**The share of Si replaced by Ta needed for a target volume per atom in Si3Ge2PbC2 (Cmm2)**

Goal: find the share of Si replaced by Ta that brings the volume per atom of Si3Ge2PbC2 (Cmm2) to 20.26 Å³, give or take 0.10 Å³. Method: PBE, code: VASP. Runs are possible only at 0, 33.3, 66.7 and 100 %.

The first run, at 0 %, gives 17.36 Å³. With the first run at an end of the range and its value too low, there is just one side left to search. Next in line is 66.7 %, giving 19.33 Å³. Drawing a straight line through the last two points puts the target near 98 %. So we go to 100 %, which gives 20.32 Å³. This is close enough to the target of 20.26 Å³, and the search stops after three runs.